SrZn2P2 (P-3m1): reaching a target minimum optical phonon frequency by varying the pressure

The question here is at which pressure the minimum optical phonon frequency of SrZn2P2 (P-3m1) comes to 92.8 cm⁻¹, to within 0.4 cm⁻¹. Calculations with PBEsol in VASP 6.6.1 are used to find it. We are restricted here to a fixed set of settings, namely 0, 3, 6 and 12 GPa.

Our starting point is 0 GPa. There the result is 80.9 cm⁻¹. Since the first run sat at an extreme setting and gave too low a value, only one direction is left to search. The next run used 3 GPa. It gave 87.5 cm⁻¹.

A linear estimate from the last two runs points to about 5.4 GPa. The nearest setting we can use is 6 GPa, and it gives 91.7 cm⁻¹. The last step went the right way but not far enough, so we go further, to 12 GPa. This gives 92.8 cm⁻¹. That lies close enough to the target of 92.8 cm⁻¹, and the search is complete after four runs.